## Candidates from crystals that contain arsenic with a required volume per atom

This search goes through 12 crystals that contain arsenic to find one with a volume per atom of 27.79 Å³ within 0.40 Å³. The calculations use HISS+SOC in the unnamed code, one crystal at a time. Each candidate's mean atomic mass, which is known beforehand, is given below.

| candidate | structure | mean atomic mass (u) |
|---|---|---|
| NbAs | I4_1md | 83.9 |
| Al5As4P | Imm2 | 46.6 |
| Al4In2Sb4AsP | Cm | 77.5 |
| Ga5As4P | Imm2 | 67.9 |
| In5As4P | Imm2 | 90.5 |
| Al5GaIn2Sb4As4 | P1 | 76.3 |
| Al3Ga2InAs6 | P3m1 | 65.4 |
| AlIn3As4 | P3m1 | 83.9 |
| Al5Ga3Sb4As4 | Cm | 70.7 |
| MgAs2O6 | C2/m | 30.0 |
| Al5Ga2InSb4As4 | P1 | 73.5 |
| Al5In3Sb4As4 | Cm | 79.1 |

Earlier results for crystals that contain arsenic show that those with a higher mean atomic mass mostly have a larger volume per atom. This guides the choice of the next candidate.

The search begins with Al5Ga2InSb4As4. Its calculated volume per atom is 26.88 Å³. To bring the value up, we go to a higher mean atomic mass. The candidate Al5GaIn2Sb4As4, at 76.3 u, gives 27.57 Å³. The search is complete after two runs, with this crystal as the result.